Among 9 crystals that contain indium, we seek one with a mean nearest-neighbour distance of 2.043 Å (within 0.040 Å). Candidates are calculated singly, with optB88-vdW in SIESTA, until one meets this. For each candidate we already know the mean atomic mass, as listed below.

```json
[
  {"candidate": "Ga2InN3", "structure": "I-4m2", "mean atomic mass (u)": 49},
  {"candidate": "ZnIn4CdO8", "structure": "F-43m", "mean atomic mass (u)": 55},
  {"candidate": "La2In8Ir", "structure": "P4/mmm", "mean atomic mass (u)": 126},
  {"candidate": "In3P2N", "structure": "P3m1", "mean atomic mass (u)": 70},
  {"candidate": "InSb", "structure": "Cmcm", "mean atomic mass (u)": 118},
  {"candidate": "InTeI", "structure": "P2_1/c", "mean atomic mass (u)": 123},
  {"candidate": "AlIn4N5", "structure": "R3m", "mean atomic mass (u)": 56},
  {"candidate": "YSc2InN4", "structure": "I4/mmm", "mean atomic mass (u)": 44},
  {"candidate": "In2Rh", "structure": "I4/mcm", "mean atomic mass (u)": 111}
]
```

The choice is guided by earlier results for crystals that contain indium, in which those with a higher mean atomic mass mostly have a larger mean nearest-neighbour distance as well.

The search begins with InTeI, for which the calculation gives 2.945 Å. The result is above the target. We therefore move to a lower mean atomic mass and take Ga2InN3 (49 u), which gives 2.025 Å. This crystal is therefore the one we were looking for, and no further candidates need checking.